A target band gap among crystals that contain silicon

The search asks which of 13 crystals that contain silicon has a band gap of 2.90 eV, within 0.20 eV. The band gap is calculated with HSE06 in VASP, one candidate at a time. The crystal structures used here had already been relaxed with r2SCAN before these calculations were run.

The table below gives the mean atomic mass of each candidate, which was already known before the search began.

```
candidate  structure  mean atomic mass (u)
ZrSi4C5         P3m1                    26
RuSi2         P4/mmm                    52
ZnSiCl6          P-3                    38
HfSi2GeO8       Immm                    36
HfSiC2           R3m                    58
Ge2SiN4           Cc                    33
Zr3SiO8         Amm2                    36
W2Mo4Si3          C2                    93
SiCN2         Pmn2_1                    17
Si7Sn           Amm2                    39
Si2GeSnO8         P3                    31
WMoSi2C4        P3m1                    48
TiSiO4          Cmmm                    23
```

Since earlier results for crystals that contain silicon show that those with a higher mean atomic mass mostly have a smaller band gap, the mean atomic mass served as a guide in choosing the next candidate.

Calculating Ge2SiN4 first yields a band gap of 4.24 eV.

That result is too high, so the next candidate is a crystal with a higher mean atomic mass: WMoSi2C4, whose mean atomic mass is 48 u. It gives 0.00 eV.

Drawing a straight line through the two most recent results places the target near a mean atomic mass of 38 u. The nearest remaining candidate is ZnSiCl6 (38 u), which yields 2.97 eV.

This crystal is the one that was looked for, and the search stopped here.